### Adjustment of the lattice parameter a of AlCuAg (Imm2) by variation of pressure

For AlCuAg (Imm2), the pressure was sought at which the lattice parameter a equals 3.0195 Å to within 0.0020 Å, using SIESTA 5.4.2 with PBEsol. The runs are restricted to the settings 0, 1.5, 3 and 6 GPa.

The first run, at 6 GPa, gave 2.9906 Å.

As the result is too low and pressure usually shortens the lattice parameters, the search was moved accordingly. With 3 GPa, 3.0097 Å was obtained.

A straight line through the last two runs reaches the target at about 1.5 GPa. The nearest available setting, 1.5 GPa, gave 3.0197 Å.

This is within the tolerance of the target, and the search was ended after three runs.

A complete list of the runs, in the order in which they were performed, is given in the table below.

| pressure (GPa) | a (Å) |
|---|---|
| 6 | 2.9906 |
| 3 | 3.0097 |
| 1.5 | 3.0197 |